This experiment determines, with MACE-MPA-0 in MACE 0.3.16, the biaxial strain in the (001) plane at which Cu3SbS4 (I-42m) has a mean nearest-neighbour distance within 0.0006 Å of 2.3314 Å. The protocol allows calculations at -0.75, 0, +0.75 and +1.5 % and at no intermediate or further settings.

First setting: 0 %. Result: 2.3274 Å. The current result is too low. It is known that stretching a crystal usually moves its atoms apart, so the search moves to +1.5 %, where the value is 2.3355 Å. Drawing a straight line through the two latest results puts the target near +0.74 %, so the next run is at +0.75 %. It gives 2.3313 Å. The result agrees with the target of 2.3314 Å to within the tolerance, so the search is complete after three runs.